The target is a density of 3.91 g/cm³ for CaCuSO (Pmmm), with a tolerance of 0.01 g/cm³. The pressure is varied, and each setting is calculated with PBE in VASP 6.6.1. Only the values 0, 1.5, 3 and 4.5 GPa can be sampled in the calculations.

At 4.5 GPa, the first run gives 3.98 g/cm³. The value so far is too high. We know that pressure raises the density. The next run therefore used 1.5 GPa. It gave 3.83 g/cm³. From a straight line through the last two points, the target lies at about 3.1 GPa. The run at 3 GPa gives 3.91 g/cm³. At 3 GPa, the value is 3.91 g/cm³. This meets the target of 3.91 g/cm³. The search took three runs.